Selection of a crystal by minimum direct gap from crystals of four elements

The aim is to find which of 10 crystals of four elements has a minimum direct gap of 2.54 eV, within 0.10 eV. The minimum direct gap is calculated with MS2 in VASP, one candidate at a time. The underlying structures come from a prior relaxation with PBE. The candidates, with their known mean atomic mass:

```
candidate	structure	mean atomic mass (u)
AlInCdO4	Imma	45.46
ZrHfGe2O8	I-4	45.25
MgHgAsBr	P3m1	94.93
MgZnCd2Te4	Cm	103.11
BaSrTi2O6	Imm2	41.67
Cs4HfSnI12	R-3m	130.65
YScSi2O7	C2	27.46
V2MnCoAs2	R3m	60.93
MgZrAl2O6	R32	26.55
Sr2HfPbO6	Pmm2	65.69
```

In crystals of four elements, earlier results link a higher mean atomic mass mostly to a smaller minimum direct gap. This trend guides which candidate comes next. AlInCdO4 comes first and gives 1.53 eV. This is too low, so a crystal with a lower mean atomic mass is next: YScSi2O7, at 27.46 u. It gives 5.23 eV. A linear estimate from the last two results gives a mean atomic mass of about 40.55 u. The closest remaining candidate, BaSrTi2O6 at 41.67 u, yields 2.48 eV. The search ends with BaSrTi2O6, whose value of 2.48 eV meets the target, after three runs.